### Effect of pressure on the mean nearest-neighbour distance of SrO (rock salt)

Calculations with PBEsol in GPAW were run to find the pressure that brings the mean nearest-neighbour distance of SrO (rock salt) to 2.507 Å, within 0.003 Å. For this search, the permitted settings are 0, 2, 4, 6 and 8 GPa and no others.

Starting at 0 GPa, the calculation yields 2.566 Å. So far the value is too high. Since pressure usually brings the atoms closer together, the next setting lies on the side that corrects this, and 2 GPa gives 2.549 Å. At 4 GPa, beyond the last setting in the same direction, the result is 2.533 Å. From a linear estimate through the last two runs, the target lies at about 7.2 GPa. The closest setting, 8 GPa, gives 2.505 Å. The target of 2.507 Å is met within the tolerance, and no further runs are needed.

All runs described above are listed below in the order in which they were made.

| pressure (GPa) | mean nearest-neighbour distance (Å) |
|---|---|
| 0 | 2.566 |
| 2 | 2.549 |
| 4 | 2.533 |
| 8 | 2.505 |